Goal: among 14 crystals that contain titanium, find one with a bulk modulus of 173.95 GPa, within 6.00 GPa. Bulk modulus is calculated one candidate at a time with PET-OMat-S in UPET.

Volume per atom of the candidates, from earlier calculations:

| candidate | volume per atom (Å³) |
|---|---|
| ZrTiSi2 (Pmn2_1) | 16.4 |
| Ti3Co3Si2Ge (P-62m) | 13.3 |
| TiCu2AgW (I4mm) | 14.7 |
| TiAl4Ni (Amm2) | 14.7 |
| TiCr4C5 (R-3m) | 8.8 |
| Ti2AlPt2P (R3m) | 17.5 |
| Zr3TiAl3Si (Pm) | 18.2 |
| TiCrAlC (P6_3mc) | 12.5 |
| Ti8CN3 (Cmmm) | 12.6 |
| TiCo4Ni3Si4 (Pm) | 11.3 |
| TiTa3Si6Ge2 (C2) | 15.0 |
| Ti4HCl (P2/m) | 14.3 |
| Ti3Pt3SiGe2 (P3m1) | 17.6 |
| TiNb3N4 (R-3m) | 10.7 |

For crystals that contain titanium, a larger volume per atom has mostly gone with a lower bulk modulus in earlier results. That trend steers the selection.

Starting point TiCu2AgW, result 143.55 GPa. The result is below target, so Ti3Co3Si2Ge, with a smaller volume per atom of 13.3 Å³, is next. It gives 171.01 GPa. Search closed. Ti3Co3Si2Ge reaches 171.01 GPa against a target of 173.95 GPa.